## Selecting films with (11-20) faces by their ionisation energy

We looked for an ionisation energy of 4.2 eV, within 0.1 eV, among 11 films with (11-20) faces. One candidate at a time was calculated with PBEsol in GPAW. For each candidate, the band gap has been calculated previously. The values are collected below.

```
candidate         crystal structure             film  band gap (eV)
CaLiGaAs2(11-20)               P3m1            6.2 Å            0.7
Ga2CS(11-20)                    R3m            7.0 Å            1.1
SiGe2(11-20)                   P3m1  7.9 Å, H-capped            1.1
MgTe(11-20)                wurtzite            6.8 Å            2.7
GaAlN2(11-20)                  P3m1            6.3 Å            2.3
MgZnCdO3(11-20)                P3m1            6.2 Å            1.0
ZnTe(11-20)                wurtzite            4.3 Å            2.8
Si3GeSn2(11-20)                P3m1  8.3 Å, H-capped            1.1
VInC2(11-20)                    R3m            8.5 Å            0.2
LuZnCuAs2(11-20)               P3m1            4.0 Å            1.1
YCuSO(11-20)                    R3m            5.7 Å            1.5
```

The search is guided by a trend seen in earlier results for films with (11-20) faces. In these, a larger band gap is mostly accompanied by a higher ionisation energy.

The first candidate was MgTe(11-20), with an ionisation energy of 5.8 eV.

With the result above the target, we turned to CaLiGaAs2(11-20), whose band gap of 0.7 eV is smaller. It yielded 4.4 eV.

A linear estimate from the last two results places the target near a band gap of 0.4 eV. The closest remaining candidate is VInC2(11-20) (0.2 eV), which gave 4.2 eV.

It is therefore the crystal that was looked for. The search required three runs.